**Density of LaCeBr6 (P-6) as a function of strain along [11-20] under uniaxial stress**

We determine, with PET-OMat-S in UPET 0.3.1, the strain along [11-20] under uniaxial stress at which LaCeBr6 (P-6) attains a density of 4.891 g/cm³ to within 0.005 g/cm³. Calculations are available only at -2, -1, 0, +1 and +2 %.

Starting at 0 % gives 4.914 g/cm³. The result so far is too high. Given that stretching a crystal usually lowers its density, +1 % is run next and yields 4.888 g/cm³. This meets the target of 4.891 g/cm³ within tolerance, ending the search after two runs. Interpolation between the runs places exactly 4.891 g/cm³ at about +0.88 %.